Using PET-MAD-S 1.6 in UPET 0.3.1, candidates from 10 crystals of space group R-3m that contain silver are calculated one after another until one has a volume per atom of 16.6 Å³, within 0.5 Å³. Known mean atomic masses of the candidates:

\begin{tabular}{lr}
\hline
candidate & mean atomic mass (u) \\
\hline
CuAgSn & 97 \\
AlAg & 67 \\
Li7Ag2N3 & 26 \\
AgSnSe2 & 96 \\
AlGaAg6F12 & 49 \\
AgAuPdBi & 155 \\
AgSn & 113 \\
Y4InAgHg2 & 122 \\
Cu2AgSn & 88 \\
LiAgH2 & 29 \\
\hline
\end{tabular}

Earlier results show a pattern for crystals of space group R-3m that contain silver. Those with a higher mean atomic mass mostly also have a larger volume per atom, which guides the next pick.

The search starts with AgSnSe2, which gives 23.2 Å³. Above the target. A lower mean atomic mass is tried with LiAgH2 (29 u), which gives 9.5 Å³. Joining the last two results by a straight line points to a mean atomic mass of about 64 u. Among the rest, AlAg, at 67 u, is closest. Its result is 16.5 Å³. This crystal is the one looked for, found after three runs.